**The pressure that gives AlGa5As4P2 (R3) a chosen minimum direct gap**

At which pressure does the minimum direct gap of AlGa5As4P2 (R3) reach 1.723 eV? A deviation of 0.010 eV is allowed. The runs use HSE06@PBE in GPAW. The crystal structures were relaxed beforehand with PBEsol. The settings at which a calculation may be performed are restricted to 0, 2, 4 and 6 GPa.

A first calculation at 0 GPa gives 1.610 eV. The first value was too low. It came from a setting at the end of the range. Every other setting lies on the same side. We try 4 GPa and get 1.822 eV. A linear estimate puts the target near 2.1 GPa. The nearest setting available is 2 GPa. There the result is 1.726 eV. The target is 1.723 eV, and this is within the tolerance. We stop here.